**Finding the biaxial strain in the (001) plane at which Ba2ZnMoO6 (Fm-3m) reaches a given density**

The question is this. At which biaxial strain in the (001) plane does the density of Ba2ZnMoO6 (Fm-3m) reach 6.816 g/cm³, within 0.006 g/cm³? Calculations with PBEsol in VASP 6.6.1 will answer it. Only the settings -2.25, -1.5, -0.75 and 0 % can be computed. Values between them are not available.

At 0 %, the starting point, the value is 6.736 g/cm³.

So far the result is too low. It is known that stretching a crystal usually lowers its density. The search therefore moves to -1.5 %. The value there is 6.819 g/cm³.

This is within the tolerance. No further run is needed.